Tuning the Fermi velocity of Ti2SiGe (Pmmm) through the biaxial strain in the (001) plane

This section searches for the biaxial strain in the (001) plane at which Ti2SiGe (Pmmm) has a Fermi velocity of 3.90 ×10⁵ m/s, within 0.01 ×10⁵ m/s. The runs use LDA in VASP. No values are stored for settings other than -1.5, -1, -0.5 and 0 %.

The first run, at -0.5 %, gives 3.81 ×10⁵ m/s.

Too low so far. A single point cannot tell which way the value moves, so another run is made at -1.5 %, giving 3.64 ×10⁵ m/s.

A straight line through the last two runs reaches the target at about +0.03 %. The nearest available setting is 0 %, which gives 3.90 ×10⁵ m/s.

With the target of 3.90 ×10⁵ m/s met within the tolerance, the search ends.